We look among 8 crystals that contain indium for a shear modulus of 71.30 GPa, within 1.00 GPa. The shear modulus is computed for a single candidate at a time, using PET-OMAD-S in UPET.

The formation energy of every candidate is already known from earlier calculations. Here they are.

```
candidate          formation energy (eV/atom)
Al5InAsP5 (R3)                          -0.48
Ga2In2Sb3P (P3m1)                       -0.11
Al2In2SbAs3 (R3m)                       -0.22
AlIn5Sb4As2 (Pm)                        -0.11
In3BAs2P2 (Pmm2)                        -0.01
Al3InAs3P (Pmm2)                        -0.39
Sc3Al2InN6 (Cm)                         -1.33
ScAl2InN4 (Pm)                          -1.14
```

Earlier results give a useful hint, at least for crystals that contain indium. The formation energies and shear moduli mostly move in opposite directions. So a candidate with a higher formation energy likely has a lower shear modulus.

First up is AlIn5Sb4As2, with a shear modulus of 22.02 GPa.

The result is below the target. We turn to a crystal with a lower formation energy: ScAl2InN4, at -1.14 eV/atom. Its result is 71.68 GPa.

The result is within the tolerance of the target value. This crystal is the answer.